This section looks at the density of CaAlSiH (P3m1). We look for the biaxial strain in the (0001) plane where it equals 2.493 g/cm³, within 0.005 g/cm³. All runs use revPBE+D3(BJ) in CP2K. The runs are limited to -3, -2, -1 and 0 %.

We begin with a run at -2 %. It gives 2.522 g/cm³. It is known that stretching a crystal usually lowers its density. The current value is too high, so the next setting was 0 %. This run gave 2.461 g/cm³.

Fitting a straight line to the last two runs, we expect the target at about -1.0 %. We run at -1 %, as close as we can get. The result is 2.491 g/cm³. This is within the tolerance of the target, so the search ends.